## A search of crystals that contain copper for a given maximum zone-centre phonon frequency without LO shift

Target: a maximum zone-centre phonon frequency without LO shift of 183 cm⁻¹, within 10 cm⁻¹, among 13 crystals that contain copper. Method: SG4 in VASP, one candidate per run. Before the search starts, the mean nearest-neighbour distance of the candidates is already available from earlier calculations. The values are collected here.

| candidate | mean nearest-neighbour distance (Å) |
|---|---|
| Sc2GaCu (P4/mmm) | 2.84 |
| TlCu2BSe4 (I-4) | 2.23 |
| InCuSe2 (I-42d) | 2.45 |
| CuAgAuSn (Pmmm) | 2.86 |
| CoCuAgSn (Pmmm) | 2.64 |
| ScCuSe2 (I-42d) | 2.45 |
| Ga3CuP2Se2 (P-4m2) | 2.36 |
| ZnCu2GeSe4 (I-42m) | 2.39 |
| AlCuTe2 (Pmn2_1) | 2.54 |
| Ba2Cu2O3 (C2/m) | 1.99 |
| CuAgPdSn (Pmmm) | 2.76 |
| Ga3CuP2Te2 (P-4m2) | 2.43 |
| InCu2BSe4 (I-4) | 2.22 |

The choice of candidates is guided by a trend seen in earlier results for crystals that contain copper: where the mean nearest-neighbour distance is larger, the maximum zone-centre phonon frequency without LO shift is mostly lower.

We start with AlCuTe2. Its maximum zone-centre phonon frequency without LO shift comes out as 347 cm⁻¹. Since the value is too high, the next crystal should have a larger mean nearest-neighbour distance. The choice is CuAgPdSn, at 2.76 Å, and it yields 189 cm⁻¹. The result matches the target of 183 cm⁻¹ within the tolerance, and this crystal is the one sought. The search ends after two runs.